This search determines which of 12 crystals that contain gallium reaches an estimated Vickers hardness of 4.5 GPa within 0.1 GPa. The estimated Vickers hardness is obtained with MACE-MPA-0 in MACE 0.3.16, for one candidate per run.

For each candidate, the formation energy from earlier calculations is as follows.

| candidate | structure | formation energy (eV/atom) |
|---|---|---|
| Ga7InAs8 | Pm | −0.33 |
| Ga5SbAs4 | Cm | −0.30 |
| Al2GaSbP2 | P3m1 | −0.35 |
| Al2Ga4As3P3 | P1 | −0.45 |
| AlGaPN | R3m | −0.46 |
| GaIn3SbAs3 | Pmm2 | −0.21 |
| AlGa4As4P | Imm2 | −0.40 |
| AlGa2AsP2 | P3m1 | −0.47 |
| Ga6As3P2N | P3m1 | −0.26 |
| Al2Ga4As5P | P3m1 | −0.41 |
| GaInSb2 | P3m1 | −0.13 |
| Ga10SbAsP8 | Pm | −0.37 |

The choice is guided by earlier results for crystals that contain gallium: in these, the estimated Vickers hardness is mostly lower where the formation energy is higher.

The first candidate is AlGaPN. Its estimated Vickers hardness is 6.5 GPa.

Since the value exceeds the target, the search moves to a higher formation energy. Ga5SbAs4, at −0.30 eV/atom, gives 4.4 GPa.

The search is complete: the crystal sought has been identified after two runs.